Crystals of four elements screened for a target minimum direct gap

From a set of 14 crystals of four elements, a crystal with a minimum direct gap of 0.781 eV (tolerance 0.090 eV) is sought. The calculations are carried out with SCAN+rVV10 in VASP 6.6.1, for one candidate at a time. The following table lists the formation energy of the candidates, taken from previous calculations.

| candidate | formation energy (eV/atom) |
|---|---|
| Ga4SbAs2P (P-42m) | −0.280 |
| ScInSeS (R3m) | −1.426 |
| Al3CuP2S2 (P-4m2) | −0.862 |
| Ba2LaSbO6 (Fm-3m) | −2.987 |
| AlGaIn4N6 (P3m1) | −0.395 |
| YInSeS (R3m) | −1.561 |
| MgCd3Se2S2 (R3m) | −0.926 |
| Al3CuP2Te2 (P-4m2) | −0.513 |
| SiSnPb2P4 (I-4) | 0.080 |
| AlGaTlP3 (P3m1) | −0.285 |
| Mg2TiGeO6 (C2/m) | −2.797 |
| Zn2SiSnP4 (I-4) | −0.287 |
| CaSn2PbO6 (P4/mmm) | −1.994 |
| Al3CuAs2S2 (P-4m2) | −0.761 |

Previous results for crystals of four elements suggest that the minimum direct gap is mostly smaller when the formation energy is higher, and the candidates are chosen accordingly. Calculated first, CaSn2PbO6 gives a minimum direct gap of 2.445 eV. Too high, so Al3CuAs2S2 is tried next, with a higher formation energy of −0.761 eV/atom. Its result is 1.613 eV. With the value too high, Ga4SbAs2P is chosen next for its higher formation energy of −0.280 eV/atom. The calculation returns 0.362 eV. A linear estimate from the two most recent results places the target near a formation energy of −0.441 eV/atom. The closest remaining candidate is AlGaIn4N6 (−0.395 eV/atom), which yields 0.542 eV. Too low. The search turns to Al3CuP2Te2, whose formation energy of −0.513 eV/atom is lower, and finds 0.794 eV. With this result inside the tolerance, the crystal sought has been found after five runs.